Aim: find among 15 films that contain iron one whose maximum atomic spin moment is 0.59 μB, within 0.10 μB. Candidates are run one by one with LDA in CP2K 2026.2. The crystal structures had been relaxed beforehand with PBE. Earlier calculations give the following values of density of states near the Fermi level for the candidates.

```
candidate       crystal structure                     film  DOS within 0.2 eV of the Fermi level (states/eV per atom)
V3Al2Fe5(110)                   –  10 Å, Al at the surface                                                      0.781
Fe2NiCu(110)               P4/mmm                    3.6 Å                                                      0.990
FeCo(110)               CsCl type                    4.0 Å                                                      0.822
FeNi(101)                  P4/mmm                    6.2 Å                                                      0.959
MnFeB8(110)                  P2/m                    5.0 Å                                                      0.231
FeB(001)                     Pnma                    6.0 Å                                                      0.637
FeGe(10-10)                P6/mmm                    5.7 Å                                                      0.698
Fe2SiGe(100)                 P2_1                    4.6 Å                                                      0.709
Fe2Ni(001)                 I4/mmm                    5.6 Å                                                      1.059
Fe3Si(110)                  Fm-3m                    4.0 Å                                                      1.063
Fe2TeSe(11-20)              P-6m2                    4.0 Å                                                      1.643
FeNi6(100)                   C2/m                    4.1 Å                                                      1.612
Fe3Ge(111)             Cu3Au type                    8.4 Å                                                      0.783
FeCu4(10-11)                 R-3m                    6.6 Å                                                      0.517
Fe4Ag(111)                      –   8 Å, Ag at the surface                                                      0.679
```

The choice is steered by earlier results for films that contain iron, in which density of states near the Fermi level and maximum atomic spin moment mostly rise together, a higher density of states near the Fermi level going with a larger maximum atomic spin moment. We begin with FeB(001). Its maximum atomic spin moment is calculated as 2.21 μB. Too high. Moving to a lower density of states near the Fermi level, we try MnFeB8(110) (0.231 states/eV per atom), which gives 0.55 μB. That matches the target of 0.59 μB. Search closed after two runs.